Among 13 crystals that contain phosphorus, one with a transverse speed of sound of 5.52 km/s is sought. The tolerance is 0.09 km/s. Candidates are calculated one after the other with PET-OMAD-S in UPET 0.3.1.

The mean atomic mass of every candidate is already known. It is listed below.

| candidate | structure | mean atomic mass (u) |
|---|---|---|
| KRh2P2 | I4/mmm | 61.37 |
| Zn4SiSn3P8 | C2 | 55.85 |
| Mo3P2C | R32 | 60.30 |
| K4ZnAsP | R3m | 46.81 |
| Al2Ga4As3P3 | P3m1 | 54.21 |
| In2PN | R3m | 68.66 |
| GaInSbP | Pmm2 | 84.32 |
| Al6SbAs2P3 | P3m1 | 43.87 |
| BaLiP | P6_3/mmc | 58.41 |
| In5Sb2P3 | I-4m2 | 91.05 |
| B5As2P3 | R3m | 29.68 |
| La4PTe3 | Pm-3m | 121.18 |
| Al4GaP5 | R3m | 33.25 |

Earlier results cover crystals that contain phosphorus. In them, a lower transverse speed of sound usually accompanies a higher mean atomic mass. That trend guides which candidate comes next.

A first calculation for Al6SbAs2P3 gives 3.22 km/s. This lies below the target. The search moves to a lower mean atomic mass. The candidate is B5As2P3 (29.68 u), and it gives 5.48 km/s. The match is found. The search ends here, after two runs.